From a set of 11 crystals of space group P-3m1, a crystal with an effective hole mass of 0.72 mₑ, within 0.05 mₑ, is to be found. For this, SCAN calculations in VASP are carried out on one candidate after another.

The following table gives, for each candidate, the minimum direct gap taken from earlier calculations.

\begin{tabular}{lr}
\hline
candidate & minimum direct gap (eV) \\
\hline
LaLuAl2O6 & 4.335 \\
CsAu3Te2 & 2.332 \\
LaScAl2O6 & 4.176 \\
Al2GaInS6 & 1.538 \\
CsAu3S2 & 2.413 \\
KAgCl2 & 3.206 \\
CsAu3Se2 & 2.354 \\
Nb2Pb4O9 & 2.863 \\
BaHfAs2O8 & 4.555 \\
LaAl2BiO6 & 2.813 \\
KAgI2 & 2.869 \\
\hline
\end{tabular}

The choice of the next candidate is guided by earlier results for crystals of space group P-3m1, in which a larger minimum direct gap is mostly accompanied by a larger effective hole mass.

The first calculation concerns LaScAl2O6. Its effective hole mass comes out at 1.71 mₑ. As the value is too high, a candidate with a smaller minimum direct gap is selected, namely LaAl2BiO6, with 2.813 eV. Its result is 1.93 mₑ. The value for LaAl2BiO6 lies further from the target than before, although the rule of thumb suggested otherwise. Factors other than the minimum direct gap therefore play a role. The search is continued. To bring the result down, a candidate with a smaller minimum direct gap is needed. The next calculation is for Al2GaInS6, with a minimum direct gap of 1.538 eV, and gives 0.41 mₑ. As the value is too low, a candidate with a larger minimum direct gap is selected, namely CsAu3Te2, with 2.332 eV. Its result is 0.72 mₑ. The crystal thus meets the target of 0.72 mₑ, and the search concludes.